**Selection of a crystal with a target formation energy from crystals that contain sodium**

Which of 13 crystals that contain sodium has a formation energy of −0.84 eV/atom, within 0.09 eV/atom? The candidates are calculated one by one with MACE-MPA-0 in MACE. The volume per atom of each candidate is known from earlier calculations and is listed below.

```
candidate        structure  volume per atom (Å³)
NaIn                 Fd-3m                  25.9
Na2ZnSiO4           C222_1                  13.3
Na12CuAgAu2O8         Amm2                  18.3
CsNa2BO3              Pmmn                  15.2
NaCa2OsO6            Fm-3m                  13.0
Na2Si2O5            I4_1/a                  15.1
Na3Ag3I2O2           P-4m2                  20.5
Na2GeO3             Cmc2_1                  14.5
NaAg2          cubic Laves                  22.0
NaAgGeO3              Pmm2                  14.9
CsNaI2               P-3m1                  46.2
NaZr2InO6           P4/mmm                  14.4
Na2In2SeO3            Imm2                  17.2
```

Earlier results for crystals that contain sodium show that those with a larger volume per atom mostly have a higher formation energy. This guides the choice of candidates.

Starting with Na12CuAgAu2O8, the calculation gives a formation energy of −1.18 eV/atom.

As the value falls short of the target, the next candidate is chosen with a larger volume per atom. This is NaAg2 (22.0 Å³), which yields −0.11 eV/atom.

A straight line through the last two results puts the target at a volume per atom of about 19.5 Å³. Of those left, Na3Ag3I2O2 comes nearest (20.5 Å³), and it gives −0.83 eV/atom.

The search is complete, since this crystal meets the target, −0.84 eV/atom.